Among 10 crystals of space group Cmme, a crystal with a density of 5.893 g/cm³, within 0.100 g/cm³, was sought. The density was calculated for one candidate at a time with PBE in VASP 6.6.1. Known values of the mean atomic mass for the candidates are as follows.

| candidate | mean atomic mass (u) |
|---|---|
| Mg2ZnSiO5 | 24.67 |
| Cd3SbP | 97.99 |
| InAuSe | 130.25 |
| CeClO | 63.86 |
| ScGeSbS4 | 52.51 |
| InSn | 116.76 |
| InAuS | 114.62 |
| Cd3BiAs | 124.23 |
| YSc2AlN4 | 32.73 |
| InAuO | 109.26 |

Earlier results for crystals of space group Cmme show that those with a higher mean atomic mass mostly have a higher density. This trend guided the choice of candidates.

Starting with InSn, the density comes out as 6.937 g/cm³. This is above the target, so a crystal with a lower mean atomic mass was chosen next: Cd3SbP, whose mean atomic mass is 97.99 u. It gives 5.900 g/cm³. This crystal is the one sought, and the search ends after two runs.